### Fe2CoNi (P4/mmm) with the shear strain between [001] and [100] varied to match a required mean nearest-neighbour distance

Task: find the shear strain between [001] and [100] that gave Fe2CoNi (P4/mmm) a mean nearest-neighbour distance of 2.436 Å, to within 0.002 Å. The calculations were done with PET-OMat-S in UPET. Runs could be carried out only at 0, +1.5, +3 and +4.5 %, so the search was restricted to these settings.

Starting at 0 %, we found 2.460 Å.

With the first run at the end of the available range and its result too high, every remaining candidate lay on one side. We took +3 % next and obtained 2.436 Å.

The result was close enough to 2.436 Å, within the tolerance, and the search stopped here.